Finding the biaxial strain in the (0001) plane that gives Zn (hcp) a target c-axis product of resistivity and mean free path

The aim here is to find the biaxial strain in the (0001) plane at which Zn (hcp) has a c-axis product of resistivity and mean free path of 6.52 ×10⁻¹⁶ Ω m², within 0.10 ×10⁻¹⁶ Ω m², using PBE calculations in SIESTA 5.4.2. These calculations start from structures that had already been relaxed with PBEsol. Only the settings -2.4, -1.2, 0, +1.2 and +2.4 % are available for runs in this workflow.

Starting at −1.2 % gives a value of 7.02 ×10⁻¹⁶ Ω m².

The result exceeds the target. To establish the direction, a further run is made at +1.2 %, returning 6.86 ×10⁻¹⁶ Ω m².

This moves towards the target without reaching it. Continuing in the same direction, +2.4 % gives 6.55 ×10⁻¹⁶ Ω m².

That is within the tolerance of the target value, and no further runs are needed.